The question was at which biaxial strain in the (100) plane the density of Sr2HfRuO6 (I4/m) reaches 7.134 g/cm³, within 0.020 g/cm³. It was answered by calculations with PBE in VASP 6.6.1. Calculations are restricted to the settings -2, -1, 0, +1 and +2 %, and no others can be run.

A value of 6.960 g/cm³ was obtained from the first run, at 0 %.

Because the result so far was too low and stretching a crystal usually lowers its density, -1 % was chosen next. It gave 7.041 g/cm³.

A linear estimate from the last two runs puts the target at about -2.1 %, so the nearest setting available, -2 %, was used next. It gave 7.124 g/cm³.

With this result the target of 7.134 g/cm³ is reached within the tolerance, and the search was ended after three runs.